The target was a maximum atomic spin moment of 0.399 μB, with a tolerance of 0.090 μB, and the candidates were 9 crystals of space group Fm-3m that contain oxygen. Each run used PBEsol in Quantum ESPRESSO and covered a single candidate.

Earlier calculations had given the density of states near the Fermi level for every candidate. These values are collected in the following table.

```json
[
  {"candidate": "SrHfRu2O6", "DOS within 0.2 eV of the Fermi level (states/eV per atom)": 0.721},
  {"candidate": "ZrRuPb2O6", "DOS within 0.2 eV of the Fermi level (states/eV per atom)": 0.286},
  {"candidate": "La2ScRuO6", "DOS within 0.2 eV of the Fermi level (states/eV per atom)": 0.348},
  {"candidate": "Ba2ZrRuO6", "DOS within 0.2 eV of the Fermi level (states/eV per atom)": 0.251},
  {"candidate": "SrZrRu2O6", "DOS within 0.2 eV of the Fermi level (states/eV per atom)": 0.731},
  {"candidate": "Ba2FePbO6", "DOS within 0.2 eV of the Fermi level (states/eV per atom)": 0.119},
  {"candidate": "RuPb2BiO6", "DOS within 0.2 eV of the Fermi level (states/eV per atom)": 0.198},
  {"candidate": "Sr2CoMoO6", "DOS within 0.2 eV of the Fermi level (states/eV per atom)": 0.388},
  {"candidate": "Sr2FeCuO6", "DOS within 0.2 eV of the Fermi level (states/eV per atom)": 0.428}
]
```

For crystals of space group Fm-3m that contain oxygen, earlier results indicated that a higher density of states near the Fermi level mostly went with a smaller maximum atomic spin moment. We used this to choose among the candidates.

1. Starting with La2ScRuO6, we found a maximum atomic spin moment of 0.548 μB.
2. Being too high, the result led to the choice of Sr2CoMoO6, a crystal with a higher density of states near the Fermi level of 0.388 states/eV per atom, which yielded 2.575 μB.
3. Contrary to the rule of thumb, the value for Sr2CoMoO6 lay further from the target, which showed that density of states near the Fermi level alone did not decide the outcome. We continued. Being too high, the result led to the choice of SrZrRu2O6, a crystal with a higher density of states near the Fermi level of 0.731 states/eV per atom, which yielded 0.402 μB.

This crystal met the target within the tolerance, and the search ended after three runs.